GeSnSb4Te8 (Cm): adjusting share of Te replaced by S to obtain a required volume per atom

This brief records a search for the share of Te replaced by S that brings the volume per atom of GeSnSb4Te8 (Cm) to 27.4 Å³, to within 0.5 Å³, using rev-vdW-DF2 as implemented in VASP. The runs were restricted to 0, 37.5, 50, 75 and 100 %, and no other settings can be evaluated.

At 37.5 %, the initial calculation yields 29.4 Å³. Being too high, the result calls for a second run to establish the direction. At 50 %, the value is 28.4 Å³. The change was in the right direction but insufficient. Continuing to 75 % yields 26.0 Å³. No available setting meets the tolerance. The target of 27.4 Å³ lies between the results for 50 % and 75 %, which are neighbouring settings, yet neither result is close enough. The nearest is 50 %, with 28.4 Å³. Linear interpolation between the two results reaches the target at about 60 %.